## Searching crystals of four elements for a chosen effective electron mass

We search 9 crystals of four elements for an effective electron mass of 2.58 mₑ, within 0.10 mₑ, calculating one candidate at a time with PBEsol in the unnamed plane-wave code. The next table collects the band gap for each candidate, as found in earlier calculations.

```json
[
  {"candidate": "ZrZnCu2Se4 (I-4)", "band gap (eV)": 0.8},
  {"candidate": "LuYAl2O6 (Pmma)", "band gap (eV)": 4.5},
  {"candidate": "Mg4CdSe4S (Imm2)", "band gap (eV)": 2.0},
  {"candidate": "NaLiCO3 (C2/m)", "band gap (eV)": 4.3},
  {"candidate": "ScGaN2O8 (P-4)", "band gap (eV)": 3.8},
  {"candidate": "YSc3InN5 (R3m)", "band gap (eV)": 0.4},
  {"candidate": "Zn4Cd3SnO8 (Cm)", "band gap (eV)": 0.7},
  {"candidate": "La2ScInO6 (R-3)", "band gap (eV)": 4.3},
  {"candidate": "BeCd3Se2S2 (Cmm2)", "band gap (eV)": 1.3}
]
```

For crystals of four elements, earlier results link a larger band gap to a larger effective electron mass in most cases. We let this steer the search.

First we calculate La2ScInO6, which gives an effective electron mass of 2.79 mₑ.

Too high. A smaller band gap should help, so we try ScGaN2O8 (3.8 eV) and get 2.59 mₑ.

This crystal meets the requirement, and we end the search.